To establish the share of Ge replaced by C that gives Si8Ge3Sn (Cm) a volume per atom of 17.2 Å³, within 0.2 Å³, a series of PBE calculations is run in the unnamed plane-wave code. Calculations are available only at 0, 33.3, 66.7 and 100 %.

At 33.3 %, the starting point, the calculation gives 20.0 Å³. Since the result exceeds the target and the direction of the dependence is not yet known, a further run follows at 0 %. The result there is 22.3 Å³. On a linear estimate from the last two points, the target would be met at about 74 %. A run at 66.7 %, the nearest setting available, gives 17.8 Å³. The target has not yet been reached, although the last step went the right way. The next calculation is carried out beyond the previous setting, at 100 %, giving 17.2 Å³. The target of 17.2 Å³ is thus reached at 100 %, where the calculation gives 17.2 Å³.